The task is to find the thickness of a film with (10-10) faces at which ZnO (wurtzite) has a surface energy of 1.030 J/m², within 0.004 J/m². I use r2SCAN in the unnamed code for the calculations. For this exercise, runs are possible at 5.7, 8.5, 11.4 and 14.2 Å only.

I begin with 11.4 Å, which yields 1.111 J/m². Too high, but from one point I do not know which way to move. A second run at 5.7 Å gives 1.030 J/m². Close enough: the search finishes here, after two runs in total.